For SiPbS3 (R3c), which strain along [0001] under uniaxial stress brings the uniaxial stress to 0.231 GPa? We accept a result within 0.020 GPa. Calculations are done with WC, using GPAW. The available settings are -2, -1, +1 and +2 %. No other values can be run.

At +1 %, the first run gives 0.118 GPa. The current result is too low. We know that more stretching needs more tensile stress. So we move to +2 %. The result there is 0.235 GPa. The tolerance is met, and no further run is needed. An exact value of 0.231 GPa would need about +1.97 %, by interpolation between the runs.